This section determines the biaxial strain in the (0001) plane for which CrTe (NiAs type) has a volume per atom of 20.663 Å³, with a tolerance of 0.030 Å³. The calculations were done with VASP at the PBEsol level. Settings other than -3, -2, -1 and 0 % cannot be run.

Run 1 at 0 % gives 20.894 Å³. Stretching a crystal usually gives it more volume, and the value so far is too high. The next run accordingly uses -2 % and yields 20.462 Å³. A straight line through the last two runs reaches the target at about -1.1 %. The nearest available setting is -1 %, which gives 20.682 Å³. This meets the target of 20.663 Å³ within the tolerance, and the search stops here.

All runs are summarised below in the order of execution.

| strain (%) | volume per atom (Å³) |
|---|---|
| 0 | 20.894 |
| -2 | 20.462 |
| -1 | 20.682 |